Calculations with PBEsol in GPAW 26.7.0 determine the strain along [001] under uniaxial stress at which the volume per atom of Cu2ZnSnSe4 (I-42m) comes to 22.629 Å³, within 0.007 Å³. Runs can be performed at -3, -2, -1 and 0 % and at no other setting.

At 0 %, the first result is 22.726 Å³.
So far the value is too high, and stretching a crystal usually gives it more volume. This points to -1 %, which gives 22.680 Å³.
The last two runs, joined by a straight line, reach the target at about -2.1 %. The run at -2 %, the nearest setting, yields 22.633 Å³.
The target 22.629 Å³ is met within the tolerance, which ends the search after three runs.